Screening sheets that contain germanium for a chosen energy above the bulk

Which of these 12 sheets that contain germanium has an energy above the bulk of 0.471 J/m²? We accept anything within 0.010 J/m² and check candidates one by one with MACE-MPA-0+D3(BJ) calculations in MACE. Here is the mean nearest-neighbour distance for each candidate, known from earlier calculations:

```
candidate	form	mean nearest-neighbour distance (Å)
SiGe5P6	single layer	2.34
Cr2SiGeTe6	4 layers	2.56
Ge3Sb2O9	single layer	1.79
CrGeTe3	single layer	2.60
LaYGeI2	single layer	3.07
InGeTe3	2 layers	2.64
GeSnSe2S2	2 layers	2.52
GaGeTe	2 layers	2.51
Y2GeI2	2 layers	2.98
GePbAs2	single layer	2.58
GeP	single layer	2.36
GeSn2Se6	2 layers	2.64
```

Earlier results for sheets that contain germanium show that those with a larger mean nearest-neighbour distance mostly have a lower energy above the bulk, and we use this to guide the choice.

We start with GeP, and its energy above the bulk comes out as 0.585 J/m². The result exceeds the target, so a larger mean nearest-neighbour distance is needed. CrGeTe3 has 2.60 Å and gives 0.473 J/m². That settles it: this is the crystal we were looking for, found after two runs.